Search over pressure for a wanted volume per atom of FeS2 (Pa-3)

It was to be found at which pressure the volume per atom of FeS2 (Pa-3) comes to 11.8 Å³, within 0.1 Å³. For this, calculations were run with r2SCAN in the unnamed plane-wave code. Only -2, 0, 0.3, 4.5, 7.5, 9, 10, 15, 22.5 and 30 GPa are available as settings for these runs.

The search was started at 0 GPa, where 13.2 Å³ was obtained.
It is known that pressure lowers the volume per atom. With the current value too high, the search was therefore moved to 10 GPa, where 12.4 Å³ was found.
A straight line through the last two runs reaches the target at about 17.50 GPa. The nearest available setting, 15 GPa, was run next and gave 12.2 Å³.
By a linear estimate through the last two runs, about 25.00 GPa would be needed. At 22.5 GPa, the nearest setting available, 11.8 Å³ was obtained.
This lies within the tolerance, and the search was stopped after four runs.